Matching a wanted formation energy with one of the crystals of four elements

We look for a formation energy of -2.115 eV/atom, within 0.090 eV/atom, among 11 crystals of four elements, calculating one candidate at a time with PBEsol in Quantum ESPRESSO 7.5.

Earlier calculations give the mean nearest-neighbour distance of each candidate:

```
candidate	structure	mean nearest-neighbour distance (Å)
LaScAl2O6	R3	1.960
CaFe2S2O	Pmmn	2.075
LiAgPtSn	F-43m	2.765
MgTiBi2O6	R-3	2.055
ZrTi2TaN4	P4mm	2.102
LiIn2AgS4	I-4	2.443
KGaSO	Pmm2	2.172
ScTlSeS	R3m	2.758
Sr2ZrRuO6	I4/m	2.109
Sc3Al3Ga2Pt	P-62m	2.651
Al3GaAs3P	Pm	2.412
```

For crystals of four elements, earlier results suggest that the formation energy is mostly higher when the mean nearest-neighbour distance is larger. We let this guide the search.

First comes Al3GaAs3P: -0.433 eV/atom.

Too high. We pick a crystal with a smaller mean nearest-neighbour distance, LaScAl2O6 (1.960 Å), and get -3.327 eV/atom.

A linear estimate from the last two results points to a mean nearest-neighbour distance near 2.149 Å. The closest remaining candidate is KGaSO, at 2.172 Å, which gives -1.245 eV/atom.

A straight line through the last two results puts the target at a mean nearest-neighbour distance of about 2.083 Å. Of the crystals left, CaFe2S2O (2.075 Å) comes nearest, and it gives -1.193 eV/atom.

CaFe2S2O does not follow the rule of thumb, since its result is further from the target. So mean nearest-neighbour distance is only a rough guide, and the search continues. To come down, we choose MgTiBi2O6, whose mean nearest-neighbour distance is smaller, at 2.055 Å. Its result is -2.112 eV/atom.

That is close enough to the target of -2.115 eV/atom, so this crystal is the answer.